The aim is to identify the biaxial strain in the (010) plane for which the volume per atom of W6Mo (Fmmm) equals 16.05 Å³ to within 0.04 Å³. This is addressed by calculations with VASP at the r2SCAN level. Only the settings -2, -1, 0, +1 and +2 % could be sampled in the runs.

A first run at 0 % gives 15.72 Å³. The last value was found to be too low. This points to the side of +1 %, because stretching a crystal usually gives it more volume, and a value of 15.90 Å³ was obtained with that setting.

The straight line through the two latest values crosses the target at roughly +1.8 %. Accordingly, +2 % is chosen as the nearest available setting, and 16.07 Å³ is obtained. The target value, 16.05 Å³, is thus reached within the tolerance, and the search was stopped.